The task is to find the biaxial strain in the (001) plane that gives BiSCl (Pnma) a mean nearest-neighbour distance of 2.723 Å within 0.001 Å. Each run is a PET-OMat-S+D3(BJ) calculation in UPET. We can run the calculations at -1.5, 0, +1.5 and +3 % and at no other setting.

A first calculation at +3 % returns 2.711 Å. The opening run was at the limit of the settings and gave too low a value. All other settings are therefore on the same side, and +1.5 % came next. It returned 2.717 Å.

Drawing a straight line through the last two results gives roughly 0.0 %. The next run is at 0 %, the nearest available setting, and gives 2.723 Å. This is close enough to 2.723 Å, and the search ends after three runs.